# Solving for biaxial strain in the (001) plane: the band gap of Zr3HfO8 (P-4m2)

We look for the biaxial strain in the (001) plane that brings the band gap of Zr3HfO8 (P-4m2) to 4.505 eV within 0.020 eV, using r2SCAN in VASP. Runs are possible at -0.8, 0, +0.8 and +1.6 %, and at no other setting.

We start at +1.6 % and obtain 4.344 eV. We start at the end of the available settings, and the value comes out too low. The remaining settings all lie on one side, so we take 0 % next and find 4.675 eV. A linear estimate puts the target at about +0.82 %. The closest available setting is +0.8 %, which yields 4.508 eV. The result meets the target 4.505 eV within the tolerance, and we stop here after three runs.